Runs with PBEsol in VASP were made to find the pressure at which CuI (zinc blende) had an entropy at 298 K of 44.22 J/(K·mol of atoms), within 0.05 J/(K·mol of atoms). Only the settings 0, 0.5, 1 and 2 GPa were available for the runs.

A first calculation was made at 0 GPa. The result was 44.54 J/(K·mol of atoms).

A value that was too high came from the first run, which had used the setting at the end of the range. The search therefore continued with 0.5 GPa on the only side left, and this run gave 44.23 J/(K·mol of atoms).

This was within the tolerance of the target, and the search ended after two runs.